**Worked solution: a target minimum direct gap among crystals that contain chlorine**

The task is to pick from 11 crystals that contain chlorine one whose minimum direct gap is 2.31 eV, to within 0.10 eV. I run PBE calculations in Quantum ESPRESSO 7.5 for one candidate after another. I took the crystal structures from earlier relaxations with LDA.

The mean atomic mass of each candidate is already known and listed below.

```
candidate            mean atomic mass (u)
Na3ClO (Pm-3m)                       24.1
Cs2Pb2Br3Cl3 (Cm)                   102.6
AlCdS2Cl (P2/m)                      47.8
Li2BiCl5 (I4/m)                      50.0
InCdS2Cl (P2/m)                      65.4
Li5AuCl6 (C2/m)                      37.0
Li5AgCl6 (C2/m)                      29.6
Cs2Ge2Br3Cl3 (Cm)                    75.7
YClO (P4/nmm)                        46.8
ScCdS2Cl (P2/m)                      51.4
KTlTeCl6 (P4_2/mmc)                  64.9
```

I choose using a trend from earlier results for crystals that contain chlorine: where the mean atomic mass is higher, the minimum direct gap is mostly smaller. I begin with Li5AuCl6 and get a minimum direct gap of 3.11 eV. Too high. I move to a higher mean atomic mass and choose Li2BiCl5 (50.0 u), which gives 2.26 eV. This crystal is the answer, and I need no further candidates.